For InP (zinc blende), the aim is to locate the biaxial strain in the (001) plane at which the volume per atom equals 26.910 Å³ within 0.020 Å³. The runs below were done with MACE-MPA-0 in MACE. For this question the available runs cover -0.5, 0, +0.5 and +1 % only.

At -0.5 %, the starting point, the calculation yields 26.614 Å³. The value so far is too low, and since stretching a crystal usually gives it more volume, the next setting to try is 0 %, which gives 26.720 Å³. By a linear estimate from the last two runs, the target should lie near +0.90 %. Using the closest available setting, +1 %, gives 26.920 Å³. The result lies within the allowed deviation from the target, so the search ends after three runs.